### Determination of the pressure that yields a prescribed band gap in ScInN2 (R3m)

A sequence of runs with PBEsol in VASP is carried out to identify the pressure at which the band gap of ScInN2 (R3m) equals 1.32 eV within 0.01 eV. The settings considered here are restricted to 0, 2.5, 5 and 10 GPa.

At 0 GPa, a value of 1.26 eV is obtained. The first calculation used the setting at one end of the range and gave a value below the target. The search was accordingly restricted to the remaining side, where 2.5 GPa yielded 1.32 eV. This lies within the tolerance, and the search was concluded after two runs.